Which strain along a shortest lattice vector under uniaxial stress gives WMo3S8 (single layer) an ionisation energy of 5.842 eV, within 0.008 eV? Runs with PBE in PySCF 2.15.1 settle this. The crystal structures had previously been relaxed with r2SCAN. Calculations can only be run at the following settings: 0, +1.5, +3 and +4.5 %.

We start at 0 % and obtain 5.863 eV.

The first run, at the outermost setting, gave a value that is too high. With that, the search can only move in one direction. Next comes +1.5 %, with a result of 5.823 eV.

The search ends without a match. Settings 0 % and +1.5 % sit next to each other and bracket 5.842 eV, but both miss the tolerance. Of the two, +1.5 % comes closest with 5.823 eV. Interpolating linearly gives an estimate of about +0.8 % for the target.